The search covers 12 films that contain oxygen. The goal is an ionisation energy of 8.24 eV, within 0.10 eV. One by one, candidates get an HSE06 calculation in VASP.

Earlier calculations give the band gap of each candidate. The table lists them.

```
candidate        crystal structure    film  band gap (eV)
SrSnO3(001)                   Pnma   5.7 Å           3.54
SrZnO2(010)                   Pnma   8.3 Å           2.94
ZnSiO3(11-20)                  R-3   9.5 Å           4.77
ScHfTaO6(100)               P4_2nm   9.6 Å           5.29
GaBiTeO6(11-20)               P312  10.4 Å           3.53
Mg2V2O7(110)                  C2/m  15.1 Å           4.41
BaMoO4(001)                 I4_1/a  12.6 Å           5.62
Li2O(001)                     Pnma   8.7 Å           3.82
ZrGeO4(101)                 I4_1/a  13.3 Å           5.23
In2O3(0001)                   R-3c   7.3 Å           3.02
AlWO4(110)                    C2/m   9.7 Å           2.27
Ta2ZnO6(001)              P4_2/mnm  18.3 Å           4.05
```

The choice follows a trend seen in earlier results for films that contain oxygen. In these crystals, the ionisation energy mostly rises with the band gap. A larger band gap usually means a higher ionisation energy.

For AlWO4(110), the first candidate, the ionisation energy is 6.13 eV.

Too low. Ta2ZnO6(001) has a larger band gap, namely 4.05 eV, so it comes next. It gives 8.18 eV.

This is the crystal the search was looking for.